Among 9 crystals of four elements, which one has a mean nearest-neighbour distance of 2.2216 Å to within 0.0300 Å? We calculate the mean nearest-neighbour distance with PBEsol in VASP, taking one candidate at a time.

As a guide, the following table lists the known mean atomic mass of each candidate.

```
candidate   structure  mean atomic mass (u)
BaCaPd4Sb4     I4/mmm                 109.0
HfTiV2N4         Pmm2                  48.0
LuYP2O8         I-4m2                  37.8
BaSrMo2O6       Fm-3m                  51.3
Na3ScIn2S6       C2/m                  44.7
LaNbGe2O8       I-4m2                  42.1
Ca3Ti2SnO9     P4/mmm                  31.9
Sr2PrSbO6       Fm-3m                  53.4
BaPd2SbP         Cmm2                 100.6
```

To guide the choice, we rely on earlier results for crystals of four elements: in these, a higher mean atomic mass is mostly found together with a larger mean nearest-neighbour distance. We begin with BaCaPd4Sb4, whose mean nearest-neighbour distance comes out at 2.8409 Å. Too high. Following the rule of thumb, we move to a lower mean atomic mass and calculate Sr2PrSbO6 (53.4 u), which gives 2.2193 Å. With this value inside the tolerance, the search is complete after two runs, and this crystal is the one sought.